Our task is to find the pressure for which the volume per atom of In2CdSiO6 (P4/mmm) comes to 11.9 Å³, allowing a deviation of 0.1 Å³. The calculations are done with MACE-MPA-0 in MACE. Runs were not possible at arbitrary settings. We could use 0, 4, 8 and 16 GPa and no others.

The first run, at 8 GPa, gives 11.6 Å³.

The result so far is too low. Since pressure lowers the volume per atom, the next setting should lie on the side that corrects this, so we ran 4 GPa, which gave 11.9 Å³.

This meets the target within the tolerance, and the search stops here. All together, two runs were made.